Using GLLB-SC in GPAW 26.7.0, we calculate the band gap of one candidate at a time, looking among 10 crystals of space group R3m that contain sulfur for one that gives 1.004 eV within 0.050 eV. The structures used here were relaxed beforehand with rev-vdW-DF2, another method.

We already have the mean atomic mass for all the candidates, as listed here.

```
candidate  mean atomic mass (u)
WS2                          83
ZnPbS2                       84
Ge2TeS                       76
SrSnS3                       61
HgPbS2                      118
Ge4SeS3                      58
Ge4Se3S                      70
HgPbSeS                     130
MgPbS2                       74
SrGeS3                       51
```

Earlier results for crystals of space group R3m that contain sulfur show that those with a higher mean atomic mass mostly have a larger band gap. We can use this to guide our choice. We start with Ge4Se3S. The calculation gives 0.429 eV. We are below the target, so we go to ZnPbS2, whose mean atomic mass of 84 u is higher. This gives 1.791 eV. If the mean atomic mass and the result were linked by a straight line, the target would sit at about 76 u. We choose Ge2TeS, whose mean atomic mass of 76 u is closest, and get 0.982 eV. We are now close enough to the target of 1.004 eV, and this crystal is the one we wanted.